# Which of the crystals of space group Cm has the formation energy we need

The question was which of these 13 crystals of space group Cm reaches a formation energy of -1.40 eV/atom, give or take 0.07 eV/atom. I worked through them one by one with MACE-MPA-0+D3(BJ) in MACE 0.3.16.

Earlier calculations give the volume per atom for each candidate, as follows:

\begin{tabular}{lr}
\hline
candidate & volume per atom (Å³) \\
\hline
ZrHfSe2S2 & 23.05 \\
Ga3TeSe2 & 26.04 \\
MgCd2Te2Se & 32.07 \\
Zn3In3AsP2Te3 & 27.47 \\
Na3LiC2O6 & 11.48 \\
Ag2HgSiTe3S & 28.65 \\
TaNbV2Se10 & 26.83 \\
GaAlAs2 & 22.94 \\
InSb3Te5Se & 30.87 \\
HfGeN2O & 15.41 \\
Ga2InN3 & 12.71 \\
YAl2InO6 & 12.50 \\
AlGa4InN6 & 11.86 \\
\hline
\end{tabular}

The choice was guided by earlier results on crystals of space group Cm: those with a larger volume per atom mostly also have a higher formation energy.

The first crystal I calculated was Na3LiC2O6, which gave -1.93 eV/atom.

Too low. Next I took HfGeN2O, whose volume per atom is larger (15.41 Å³), and got -1.40 eV/atom.

That makes this the crystal I was after, matching -1.40 eV/atom closely enough.